For MgSiO3 (R-3), we are looking for the biaxial strain in the (0001) plane that gives a band gap of 6.767 eV within 0.070 eV. Each run is a WC calculation in FLEUR. For the geometry, we relied on structures relaxed earlier with r2SCAN. We can carry out the calculations at -3, -1.5, 0, +1.5 and +3 %, and at no other settings.

Starting from 0 %, we get 6.163 eV. Too low so far. To see which way the value moves, we ran a second point at −1.5 % and got 6.482 eV.

Drawing a straight line through the last two results puts the target near −2.8 %. We ran the closest available setting, −3 %, and got 6.721 eV. That is within the tolerance, so the search ends here after three runs.